This record follows a search for the share of Al replaced by Sc that brings the band gap of AlN (wurtzite) to 4.2 eV, within 0.2 eV. All runs used PBEsol in Quantum ESPRESSO 7.5. Results can be looked up for the settings 0, 33.3, 50, 83.3 and 100 %, but not for any intermediate setting.

At 83.3 %, the first run gives 0.6 eV. That is too low, and one run alone does not show which way to go, so a second run is made at 100 %. It gives 0.3 eV. That moved away from the target, so we turn around and try 50 %, which gives 1.7 eV. The last step went the right way but not far enough, so the next run is at 33.3 %, further on. It gives 2.8 eV. From a linear estimate based on the last two runs, the target should lie at about 12 %. Running at 0 %, the closest available setting, gives 4.1 eV. This is within the tolerance, so the search stops here.

All runs mentioned above appear in the table below, listed in the order in which they were made.

```
share replaced (%)  band gap (eV)
83.3                          0.6
100                           0.3
50                            1.7
33.3                          2.8
0                             4.1
```